Finding a crystal with a set electron affinity among films that contain gallium

Out of 14 films that contain gallium, we want the one with an electron affinity of 3.665 eV within 0.040 eV. The electron affinity comes from PBE calculations in GPAW, done candidate by candidate. We did not relax the structures again here. They come from an earlier relaxation with PBEsol. The table below lists the band gap of each candidate, taken from earlier calculations.

| candidate | crystal structure | film | band gap (eV) |
|---|---|---|---|
| Ga2InSb3(100) | Imm2 | 8.8 Å | 0.7 |
| Ga2InAs3(110) | Cmc2_1 | 12.0 Å | 1.0 |
| AlGaO3(0001) | R-3 | 8.8 Å | 3.8 |
| AlGaInP3(11-20) | P3m1 | 5.9 Å | 0.6 |
| AlGaAsN(11-20) | P3m1 | 7.0 Å | 0.9 |
| GaIn2N3(11-20) | P3m1 | 6.8 Å | 0.8 |
| AlGa5P6(010) | Cm | 17.3 Å | 1.1 |
| GaAgSe2(110) | I-42d | 4.2 Å | 2.3 |
| Al2GaInS6(010) | Cm | 7.4 Å | 0.7 |
| GaHO2(010) | Pnma | 7.4 Å | 2.6 |
| AlGa2SbP2(11-20) | P3m1 | 8.0 Å | 0.9 |
| Al4Ga2Sb3As3(11-20) | – | 9 Å, As at the surface | 0.8 |
| AlGa2N3(10-10) | – | 8 Å, Al at the surface | 1.9 |
| AlGaSbP(11-20) | P3m1 | 8.2 Å | 1.3 |

Earlier results for films that contain gallium show that those with a larger band gap mostly have a smaller electron affinity. We use this to guide the choice among the candidates. First up is AlGaAsN(11-20), with a result of 3.918 eV. Above target, so we go to AlGaSbP(11-20), whose band gap is larger at 1.3 eV. Result: 3.649 eV. This is within the tolerance, so the search ends with this crystal after two runs.